### Finding the pressure that gives GeC (R-3m) a chosen mean nearest-neighbour distance

Here the pressure serves as the setting to be tuned. The goal is a mean nearest-neighbour distance of 1.822 Å for GeC (R-3m), within 0.001 Å, as calculated with LDA in CP2K 2026.2. Runs could be carried out at 0, 1.5, 3, 4.5 and 6 GPa and at no other setting.

The search begins at 0 GPa, which gives 1.831 Å. The last result was too high. The correction follows from the fact that pressure usually brings the atoms closer together. The next run was made at 1.5 GPa. This gave 1.828 Å. A linear estimate puts the target at roughly 4.5 GPa. The nearest setting, 4.5 GPa, gives 1.822 Å. The target was 1.822 Å, and this result lies within the tolerance. The search therefore ends.